For AlIn2AsP2 (P3m1), the mean nearest-neighbour distance depends on the pressure. The aim is a mean nearest-neighbour distance of 2.478 Å, within 0.003 Å. We calculate it with PET-OMat-S in UPET. Runs are possible at 0, 1.5, 3 and 6 GPa, and at no other setting.

We begin at 0 GPa. The result is 2.498 Å. The current value is too high. We recall that pressure usually brings the atoms closer together. This points to 3 GPa as the next setting, and the calculation gives 2.463 Å. On a linear estimate, the target lies at about 1.7 GPa. The nearest setting we can use is 1.5 GPa. There the value is 2.479 Å. The result is close enough to 2.478 Å. The search is complete after three runs.